## Searching crystals that contain silicon for a target effective electron mass

This search covers 11 crystals that contain silicon. The goal is an effective electron mass of 0.13 mₑ within 0.02 mₑ, and candidates are calculated one after another using PBEsol in the unnamed code.

Previous calculations provide the minimum direct gap for every candidate:

| candidate | structure | minimum direct gap (eV) |
|---|---|---|
| ZrSi2N4 | R3m | 2.162 |
| SiGeSn2O8 | Cmmm | 1.426 |
| SiO2 | P4_12_12 | 5.571 |
| ZnAg2SiSe2S2 | C2 | 0.823 |
| GeSiC2 | P3m1 | 3.689 |
| LuYSi2O7 | C2 | 4.735 |
| Si4GeC5 | R3m | 2.580 |
| Li2HgSiSe4 | I-42m | 1.373 |
| SnSiO4 | P-3m1 | 1.855 |
| Si3Ge3N8 | R-3m | 1.647 |
| K2SiF6 | Fm-3m | 7.460 |

Earlier results for crystals that contain silicon show that those with a larger minimum direct gap mostly have a larger effective electron mass. We use this to guide the choice of the next candidate. Starting with Si4GeC5, we obtain 0.30 mₑ. To bring the value down toward the target, we try a smaller minimum direct gap. ZnAg2SiSe2S2, at 0.823 eV, gives 0.14 mₑ. That result is within the tolerance, so this crystal is the one sought.